Target: a longitudinal speed of sound of 6.071 km/s, with a tolerance of 0.100 km/s. Candidates: 13 crystals that contain carbon. Each is calculated in turn with PET-OMat-S in UPET.

For each candidate, the mean atomic mass is known in advance:

\begin{tabular}{lrr}
\hline
candidate & structure & mean atomic mass (u) \\
\hline
Zr3NbC4 & Pm-3m & 51.83 \\
ZrNb2CN2 & P3m1 & 52.84 \\
TaC & WC type & 96.48 \\
WC & WC type & 97.93 \\
NbWC & P3m1 & 96.25 \\
Hf2TiCN2 & Imm2 & 74.15 \\
VMoSi2C4 & P3m1 & 31.39 \\
SiSn3C4 & P-43m & 54.03 \\
TaRuC2 & P4/mmm & 76.51 \\
HfNbW2C3 & R3m & 96.44 \\
TiNbC & P3m1 & 50.93 \\
TaWC2 & P4/mmm & 97.20 \\
Si2GeC3 & P6\_3mc & 27.47 \\
\hline
\end{tabular}

For crystals that contain carbon, earlier results show that the longitudinal speed of sound is mostly lower where the mean atomic mass is higher. We let this guide the search.

First up is TaC, which gives 5.663 km/s. Because the result is too low, HfNbW2C3 is calculated next. Its mean atomic mass of 96.44 u is lower, and it yields 5.476 km/s. With HfNbW2C3, the value moved the wrong way despite the guide, which shows that the mean atomic mass does not decide everything. We carry on. Because the result is too low, TaRuC2 is calculated next. Its mean atomic mass of 76.51 u is lower, and it yields 6.037 km/s. The result is close enough to 6.071 km/s, so we have found the crystal we were after.